Which of the crystals of three elements has the wanted formation energy

The question was which of these 13 crystals of three elements has a formation energy of -0.9501 eV/atom, give or take 0.1000 eV/atom. I ran the candidates one by one with PBEsol in Quantum ESPRESSO 7.5.

Here is the mean nearest-neighbour distance of each candidate from earlier calculations.

| candidate | mean nearest-neighbour distance (Å) |
|---|---|
| AgAuPb8 (C222) | 2.9356 |
| Rb4NCl (C2/m) | 2.8829 |
| CsSnP (P6_3mc) | 2.8985 |
| Ca2ZnP2 (I4/mmm) | 2.4475 |
| ScHF2 (P4/mmm) | 1.9729 |
| CdGeP2 (I-42d) | 2.3865 |
| Al3SbAs2 (Cmc2_1) | 2.4947 |
| PtSiC (half-Heusler) | 2.3473 |
| MnCo2Si (Heusler) | 2.4078 |
| TaNbO4 (P2_1/c) | 2.0097 |
| Mg2SiSe4 (spinel) | 2.4191 |
| MgZn5S6 (P3m1) | 2.3274 |
| Rb2PdF6 (Fm-3m) | 2.1720 |

Earlier results for crystals of three elements show that those with a larger mean nearest-neighbour distance mostly have a higher formation energy. I used that to pick the next candidate.

The first candidate was CsSnP. Its formation energy came out at -0.3572 eV/atom. Too high. Next was Rb4NCl, with a smaller mean nearest-neighbour distance of 2.8829 Å. The result was -0.3262 eV/atom. The result for Rb4NCl moved away from the target, against the rule of thumb. So mean nearest-neighbour distance isn't all that counts. I carried on with the search. Since the value is too high, the next candidate should have a smaller mean nearest-neighbour distance. We choose Al3SbAs2 (2.4947 Å), which gives -0.3167 eV/atom. With Al3SbAs2 the result moved the wrong way. So mean nearest-neighbour distance isn't the only factor. I continued from there. Being too high, this points towards a smaller mean nearest-neighbour distance. The candidate MgZn5S6, with a mean nearest-neighbour distance of 2.3274 Å, gives -0.9138 eV/atom. That matches -0.9501 eV/atom within the tolerance. This is the one. It took four runs.